## Candidates from crystals that contain sulfur for a required effective electron mass

The task is to pick out, from 12 crystals that contain sulfur, a crystal whose effective electron mass is 0.159 mₑ within 0.020 mₑ. Candidates are run one after another with PBE+D3(BJ) in GPAW.

Earlier calculations already give the minimum direct gap of every candidate. Listed below.

```
candidate             minimum direct gap (eV)
HfSn4S10 (P-3m1)                         1.55
WMo3S8 (P-6m2)                           1.56
In2SeS (C2/m)                            0.85
Hf4SeS7 (P3m1)                           1.31
Sn3Se2S4 (P-1)                           1.13
ZrPtS4 (C2/m)                            0.69
Ga6In6TeSe9S2 (P31m)                     0.57
As2Se2S (Cm)                             0.84
Pt2SnS6 (P-31m)                          0.92
ZrHfSnS6 (P3m1)                          1.51
Cd4SeS3 (P3m1)                           0.82
Hf5Se2S8 (P-3m1)                         1.28
```

Past results for crystals that contain sulfur: where the minimum direct gap is larger, the effective electron mass is mostly larger too. Choosing candidates on that basis.

Run 1: WMo3S8, with an effective electron mass of 0.590 mₑ.

Since the last result is too high, tried As2Se2S (a smaller minimum direct gap, 0.84 eV) and got 0.158 mₑ.

This crystal meets the target of 0.159 mₑ. Search ended after two runs.